## Notes on share of Se replaced by S and the target lattice parameter c of AlGaIn2Se6 (R3)

The lattice parameter c of AlGaIn2Se6 (R3) should come to 17.214 Å (tolerance 0.050 Å). The share of Se replaced by S is varied, and each setting is calculated with r2SCAN in the unnamed plane-wave code. Calculations are limited to 0, 33.3, 50, 83.3 and 100 %.

Starting at 50 %, the calculation gives 17.724 Å. Since the value is too high and the trend is unknown, a test run follows at 33.3 %: 17.867 Å. That step made things worse, so the search turns round to 83.3 %. Result: 17.386 Å. Not yet at the target, though the trend is right. At 100 % the result is 17.221 Å. That is within the tolerance of the target, so the search stops here.

Each run from the steps above appears here in sequence.

| share replaced (%) | c (Å) |
|---|---|
| 50 | 17.724 |
| 33.3 | 17.867 |
| 83.3 | 17.386 |
| 100 | 17.221 |